Which of 11 crystals that contain iron has a bulk modulus of 197.90 GPa, within 4.00 GPa? I calculate the bulk modulus with LDA in the unnamed plane-wave code, one candidate at a time.

The table shows the volume per atom of the candidates, taken from earlier calculations.

| candidate | structure | volume per atom (Å³) |
|---|---|---|
| ZnFe2Co4Si | P4/mmm | 10.482 |
| BaFeO3 | cubic perovskite | 11.351 |
| Mn4FeCo3 | P4/mmm | 10.577 |
| LaFeO3 | cubic perovskite | 10.648 |
| Mn2FeCo | Pmmm | 10.391 |
| BaLaFe2O6 | Fm-3m | 11.001 |
| FeRuSe4 | P2/m | 16.599 |
| V4FeCuO12 | P-1 | 11.913 |
| La2MnFeO6 | Fm-3m | 10.743 |
| AlFe7 | I4/mmm | 10.563 |
| FeRuS4 | P2/m | 13.770 |

Earlier results on crystals that contain iron link a larger volume per atom to a lower bulk modulus in most cases, and I rely on that when picking candidates.

I start with LaFeO3, whose bulk modulus comes out as 219.10 GPa. Since the value is too high, I choose a crystal with a larger volume per atom, namely BaFeO3 at 11.351 Å³. Its result is 181.50 GPa. A linear estimate based on the last two results points to a volume per atom of about 11.044 Å³. With 11.001 Å³, BaLaFe2O6 is the closest candidate left. It gives 198.02 GPa. That matches the target of 197.90 GPa, and I stop after three runs.